The task is to find one of 13 crystals of space group P-4m2 whose transverse speed of sound is 2.945 km/s, within 0.100 km/s. The transverse speed of sound is obtained from calculations with MACE-MPA-0 in MACE 0.3.16, made for a single candidate at a time.

For each of the candidates, the mean nearest-neighbour distance has been determined in previous calculations. The values are as follows.

| candidate | mean nearest-neighbour distance (Å) |
|---|---|
| Zr2AlBiTe2 | 2.96 |
| FeNi3Pt4 | 2.61 |
| TaSnC2 | 2.13 |
| Mn2Ni3Au3 | 2.68 |
| Al3CuP2S2 | 2.34 |
| FeCo2Ni4Pd | 2.51 |
| Si3Pb | 2.47 |
| Al2CS | 2.07 |
| AlInB2N4 | 1.74 |
| MgZn2CdTe4 | 2.74 |
| Al2PN | 2.05 |
| TiSi3C4 | 1.92 |
| Ga3CuAs2Se2 | 2.46 |

Earlier results for crystals of space group P-4m2 show that those with a larger mean nearest-neighbour distance mostly have a lower transverse speed of sound. This guides the choice among the candidates.

The first candidate is TaSnC2, whose transverse speed of sound comes out as 2.034 km/s.

As the last result is too low, we move to TiSi3C4, whose mean nearest-neighbour distance is smaller at 1.92 Å, and obtain 5.209 km/s.

A straight line through the last two results puts the target at a mean nearest-neighbour distance of about 2.07 Å. Of the candidates left, Al2CS comes nearest, with 2.07 Å, and it gives 4.695 km/s.

With the value of 2.034 km/s for TaSnC2 as the nearest result, the search has reached its end. What has been computed so far, read together with the rule that shaped the search, requires a mean nearest-neighbour distance between 2.07 Å and 2.13 Å. Among the candidates still untried, none has a mean nearest-neighbour distance in that range.